## A search through crystals of three elements for a specific band gap

The question is which of 11 crystals of three elements has a band gap of 1.037 eV, within 0.200 eV. The band gap is calculated with SCAN in VASP 6.6.1, one candidate at a time. Before these calculations, the structures had been relaxed with a different method, PBEsol. The table below gives the known mean atomic mass of each candidate.

| candidate | mean atomic mass (u) |
|---|---|
| TiSiO4 (Pmc2_1) | 23.32 |
| GaInO3 (R32) | 46.51 |
| ScGaN2 (Cm) | 35.67 |
| Co2PtIr (C2/m) | 126.29 |
| ZnGeO2 (P4/nmm) | 42.50 |
| La2Zr2O7 (Fd-3m) | 52.02 |
| Sn2SeS3 (R-3m) | 68.76 |
| MoTe2O9 (P-3m1) | 41.26 |
| Pb3TeSe2 (P2/m) | 151.19 |
| YNbO4 (P2/c) | 40.97 |
| Li8SnO6 (R-3) | 18.01 |

Among crystals of three elements, a higher mean atomic mass has mostly gone together with a smaller band gap in earlier results, and we can use that to pick candidates.

For GaInO3, the first one tried, the band gap is 2.223 eV. The result is above the target, so I moved to a crystal with a higher mean atomic mass, namely Sn2SeS3 (68.76 u). That gives 0.943 eV. So this crystal is the one, found after two runs.